The aim was to find the shear strain between [001] and [010] at which the minimum direct gap of AlGa5P6 (Cm) reached 2.56 eV, within 0.01 eV. This was done with GLLB-SC calculations in GPAW. Prior to these calculations, PBE had been used to relax the crystal structures. The calculations were restricted to the settings 0, +0.75, +1.5 and +2.25 %, and no other values were accessible.

A first run was made at 0 % and gave 2.67 eV. At the outermost setting the value was too high. This left the settings on one side only, and of these +1.5 % was taken next. It gave 2.61 eV. A straight line through the last two runs reached the target at about +2.75 %. The nearest available setting was +2.25 %, which gave 2.56 eV. Since this fell within the tolerance, the search stopped after three runs.